Searching crystals that contain zinc for a target Young's modulus

Target: a Young's modulus of 127.5 GPa, within 3.0 GPa. Candidates: 16 crystals that contain zinc. I calculate them one by one with MACE-MPA-0, in MACE 0.3.16.

The volume per atom of every candidate is already known from earlier calculations. I list them here.

```
candidate            volume per atom (Å³)
ZnBi2O6 (Pmn2_1)                    14.12
Zn3Cd2Se2S3 (R3m)                   24.00
CaZn4Cu (Cmmm)                      17.27
MgZn4O5 (R3m)                       12.38
Na4MgZnSi2O8 (P1)                   13.17
Zn4Cd2Te3S3 (Cm)                    26.68
Zn3Ga2O6 (R3m)                      11.60
Zn2HgO3 (P3m1)                      14.18
Mg5ZnTeSe3S2 (Pm)                   26.43
Zn3Ni3Pb2 (Pmm2)                    17.28
Zn3CdTe2Se2 (P-4m2)                 28.27
ZnBeS2 (P-6m2)                      17.78
Li4ZnIn2Co (R3m)                    16.06
Zn5CuO6 (P3m1)                      12.32
Zn2Al7 (P-31m)                      16.29
Zn3CdTe2SeS (Pmm2)                  27.33
```

For crystals that contain zinc, I know from earlier results that the Young's modulus is mostly lower when the volume per atom is larger. I pick candidates accordingly. The first calculation, for Zn3Cd2Se2S3, gives 55.8 GPa. Too low a result was obtained, and the next candidate, Zn3Ga2O6, was picked for its smaller volume per atom of 11.60 Å³. Its result is 126.5 GPa. That is the crystal sought. I needed two runs to find it.